# Screening crystals of space group R3m to match a target band gap

Which of 11 crystals of space group R3m had a band gap of 1.04 eV, within 0.10 eV? To find out, we calculated the band gap of one candidate at a time, using HSE06 in VASP. All structures had been relaxed with PBE+D3(BJ) before we ran the calculations described here. The table below lists the mean atomic mass of each candidate, which was already known before the search.

```
candidate   mean atomic mass (u)
Sb3AsTe5S                    111
GaSe                          74
Cd2AsCl                       84
TaNbMo2O11                    43
InBiPCl                       98
GaInSe3                       84
Bi2Te2Se                     150
AlGaO3                        29
Bi7SbTe12                    156
BiSb3Te5S                    124
ScSbSe3                       81
```

We used a trend seen in earlier results for crystals of space group R3m: those with a higher mean atomic mass mostly had a smaller band gap. This guided which candidate we picked. As the first candidate we took Cd2AsCl. The result was 0.00 eV. Too low. We moved to a crystal with a lower mean atomic mass and chose TaNbMo2O11, at 43 u. Its result was 3.74 eV. A straight line through the last two results put the target at a mean atomic mass of about 73 u. Of the candidates left, GaSe came nearest (74 u), and it gave 1.54 eV. Using a linear estimate from the last two results, we expected the target at a mean atomic mass of about 81 u. Among the remaining candidates, ScSbSe3 was nearest, at 81 u. It gave 1.10 eV. This was the crystal we had been looking for, so the search stopped here.